## Screening crystals that contain germanium for a specified elastic constant C13

For 11 crystals that contain germanium, the aim was to find one with an elastic constant C13 of 38.6 GPa, within 4.0 GPa. The elastic constant C13 was obtained one candidate at a time, with MACE-MPA-0 in MACE 0.3.16.

For each candidate the formation energy was known beforehand from earlier calculations, as shown in the following table.

| candidate | structure | formation energy (eV/atom) |
|---|---|---|
| Si9Ge | R3m | 0.00 |
| MgTiGeSnO6 | R3 | -2.24 |
| In2CuGeO6 | P-6m2 | -1.39 |
| Co5Pd3SiGe3 | P3m1 | -0.24 |
| LaCd2Ge2 | P-3m1 | -0.40 |
| Mg2ZnGeO4 | P4/mmm | -1.87 |
| ZnCuGe2O6 | R3 | -1.41 |
| In2CdGeP4 | I-42m | -0.16 |
| ThGeO4 | I4_1/amd | -2.96 |
| ZrGeO4 | I-4m2 | -2.54 |
| SiGePb | P3m1 | 0.28 |

Among crystals that contain germanium, earlier results indicate that the elastic constant C13 is mostly lower where the formation energy is higher. This served as a guide in the search.

1. First, Mg2ZnGeO4 was calculated, with a result of 111.5 GPa.
2. To bring the result down, Si9Ge was taken next, as its formation energy of 0.00 eV/atom is higher. It gave 40.9 GPa.

This lies within the tolerance, and the search was stopped after two runs, with this crystal as the result.